The question is which of 11 crystals that contain magnesium has a Debye temperature of 319 K, within 20 K. The Debye temperature is calculated for one candidate at a time with PET-OMAD-S in UPET 0.3.1.

Each candidate comes with a known mean atomic mass, listed here.

| candidate | mean atomic mass (u) |
|---|---|
| MgAl2 (cubic Laves) | 26 |
| Mg5HgSe2S4 (Cm) | 51 |
| Mg3Cd3Se5S (P3m1) | 70 |
| MgAgSn (half-Heusler) | 84 |
| Mg3Se2S (Imm2) | 44 |
| Mg5Al3 (Amm2) | 25 |
| MgZrH6 (R-3m) | 15 |
| Li6MgZn (P4/mmm) | 16 |
| Mg2GaIn3O8 (R-3m) | 42 |
| Mg2Ge2SbAs2P (C2) | 62 |
| MgH2 (rutile) | 9 |

In earlier results for crystals that contain magnesium, those with a higher mean atomic mass have mostly had a lower Debye temperature, and this guides the choice here.

The first candidate is Mg3Se2S, and its Debye temperature comes out at 242 K. The result is too low, so a crystal whose mean atomic mass is lower comes next. That is MgAl2 (26 u), which gives 328 K. That matches the target of 319 K, and the search ends after two runs.